The aim is to find which of 11 crystals of space group P-4m2 that contain germanium has a mean nearest-neighbour distance of 2.4146 Å, within 0.0200 Å. The mean nearest-neighbour distance is calculated with MS2 in GPAW, one candidate at a time.

The candidates, with their known mean atomic mass:

```
candidate  mean atomic mass (u)
ZrGeO4                       38
Si2GeC                       35
SiGe3                        61
SiGeSn2                      85
TiGeO4                       31
Si3Ge                        39
Ge3Pb                       106
Si2GeSn                      62
SiGe2Sn                      73
Ge3C                         57
HfGeO4                       53
```

The choice is guided by earlier results for crystals of space group P-4m2 that contain germanium: where the mean atomic mass is higher, the mean nearest-neighbour distance is mostly larger as well. First, ZrGeO4 is calculated: 1.9468 Å. The result is too low. Next is SiGe2Sn, whose mean atomic mass is higher (73 u), giving 2.4827 Å. Linear estimation from the last two results suggests a mean atomic mass near 69 u. Among the remaining crystals, Si2GeSn with 62 u is closest and gives 2.4733 Å. Since the value exceeds the target, Ge3C follows, with a lower mean atomic mass (57 u) and a result of 2.1642 Å. A straight line through the last two results puts the target at a mean atomic mass of about 61 u. Of those left, SiGe3 comes nearest (61 u) and gives 2.4207 Å. With the target of 2.4146 Å met within tolerance, this crystal ends the search. In total, five runs were made.